**Search among films with (10-10) faces that contain tellurium for a specified ionisation energy**

Question: which of 11 films with (10-10) faces that contain tellurium has an ionisation energy of 5.64 eV, within 0.02 eV? The ionisation energy is calculated for one candidate at a time with PBE in GPAW. Below are the candidates with their band gap, obtained in earlier calculations.

| candidate | crystal structure | film | band gap (eV) |
|---|---|---|---|
| Ge2TeSe(10-10) | – | 7 Å, Se at the surface | 0.160 |
| Zn3Te2S(10-10) | – | 11 Å, S at the surface | 1.251 |
| Mg3Cd3Te2SeS3(10-10) | P31m | 13.0 Å | 1.769 |
| Zn3Cd3TeSe3S2(10-10) | P31m | 12.6 Å | 1.518 |
| ZnTe(10-10) | wurtzite | 3.8 Å | 2.102 |
| Cd6Te5Se(10-10) | P31m | 20.8 Å | 0.971 |
| Cd2TeSe(10-10) | – | 8 Å, Te at the surface | 0.991 |
| HgTe(10-10) | P3_221 | 11.0 Å | 0.903 |
| CdTe(10-10) | wurtzite | 8.1 Å | 1.385 |
| Zn3Te2Se(10-10) | – | 11 Å, Se at the surface | 1.406 |
| Cd6TeSe2S3(10-10) | P31m | 19.5 Å | 0.989 |

Guided by earlier results for films with (10-10) faces that contain tellurium, where a larger band gap mostly came with a higher ionisation energy, the search picks candidates accordingly.

A first calculation for Cd2TeSe(10-10) returns 5.10 eV.

Next, Mg3Cd3Te2SeS3(10-10), picked for its larger band gap of 1.769 eV because the last value was too low. It returns 5.95 eV.

On a linear estimate, the target corresponds to a band gap of about 1.485 eV. Running Zn3Cd3TeSe3S2(10-10), the closest remaining candidate at 1.518 eV, gives 5.69 eV.

From the last two results, a linear estimate calls for a band gap of roughly 1.470 eV. Next is Zn3Te2Se(10-10), with 1.406 eV, returning 5.47 eV.

After four runs, the search ends without a candidate. The guiding rule and the data collected place the required band gap between 1.406 eV and 1.518 eV, and no remaining untried candidate lies there. Closest result: Zn3Cd3TeSe3S2(10-10), with 5.69 eV.